The aim is to find, among 11 crystals of space group P4_2/mnm, one with a density of states near the Fermi level of 1.07 states/eV per atom, to within 0.02 states/eV per atom. The density of states near the Fermi level is calculated with PBEsol in GPAW 26.7.0, one candidate at a time. For each candidate, the mean nearest-neighbour distance from earlier calculations is as follows.

```
candidate	mean nearest-neighbour distance (Å)
WS2	2.356
CuF2	2.013
Au2C	2.129
AsO2	1.989
SbO2	2.125
VO2	1.913
Zn2C	2.006
BiO2	2.219
NbO2	2.009
FeF2	2.023
Ir	2.644
```

The choice is guided by earlier results for crystals of space group P4_2/mnm: where the mean nearest-neighbour distance is larger, the density of states near the Fermi level is mostly higher too. First comes Au2C. Its density of states near the Fermi level is 0.75 states/eV per atom. The last result is too low, so a crystal with a larger mean nearest-neighbour distance comes next: WS2, at 2.356 Å. It gives 0.53 states/eV per atom. Against the rule of thumb, WS2 lands further from the target. The mean nearest-neighbour distance alone does not decide the outcome, and the search goes on. As the value is below the target, Ir is chosen next for its larger mean nearest-neighbour distance of 2.644 Å. It yields 1.07 states/eV per atom. That matches the target of 1.07 states/eV per atom within the tolerance, so this is the crystal looked for, found after three runs.